Calculations with PET-OMAD-S, performed in UPET, are used to determine the share of Mo replaced by Ta at which Mo (bcc) attains an entropy at 298 K of 29.4 J/(K·mol of atoms), within 0.2 J/(K·mol of atoms). Results may be obtained at 0, 25, 50, 75 and 100 %, but not at intermediate or other settings.

The initial run is made at 100 % and gives 43.3 J/(K·mol of atoms). At the limit of the range the value obtained was higher than required. The search therefore moves inward to 75 %, for which the calculation gives 38.5 J/(K·mol of atoms).

Drawing a straight line through the two latest results gives about 28 % for the target. The run is made at 25 %, the nearest available setting, and yields 30.1 J/(K·mol of atoms). Since the last step moved toward the target without reaching it, the setting is taken further, to 0 %, giving 29.0 J/(K·mol of atoms). No available setting met the tolerance. The target of 29.4 J/(K·mol of atoms) lies between the results for the neighbouring settings 0 % and 25 %, but neither falls within the tolerance. The closer of the two is 0 %, with 29.0 J/(K·mol of atoms). Linear interpolation between the two results places the target at about 9 %.